The birefringence of SrTiO3 (cubic perovskite) depends on the biaxial strain in the (001) plane. The setting at which it reaches -0.0202, within 0.0030, is located here by calculations with PBE in Quantum ESPRESSO 7.5. Only the settings -1, 0, +1 and +2 % are accessible to calculation.

The first run, at 0 %, gives 0.0000.

The result lies above the target. To establish which way to move, a second run is made at -1 %, yielding -0.0183.

The result is thus close enough to the target, and the search is complete after two runs.